# Setting the uniaxial stress of Mg6ZnO7 (R-3m) by adjusting the strain along [0001] under uniaxial stress

To find the strain along [0001] under uniaxial stress at which the uniaxial stress of Mg6ZnO7 (R-3m) comes to 2.38 GPa (within 0.50 GPa), I ran PBE calculations in VASP 6.6.1. Runs were only possible at -1.6, -0.8, +0.8 and +1.6 %, so the answer is limited to those points.

I began at +1.6 % and got 4.93 GPa. The value so far is too high. Since more stretching needs more tensile stress, the next setting to try is -0.8 %, which gave -2.46 GPa. The last two results, joined by a straight line, hit the target at roughly +0.77 %. So next is +0.8 %, giving 2.47 GPa. That is within tolerance of the target, so the search stops here.

For reference, this table lists every run from the steps above, in order.

| strain (%) | uniaxial stress (GPa) |
|---|---|
| 1.6 | 4.93 |
| -0.8 | -2.46 |
| 0.8 | 2.47 |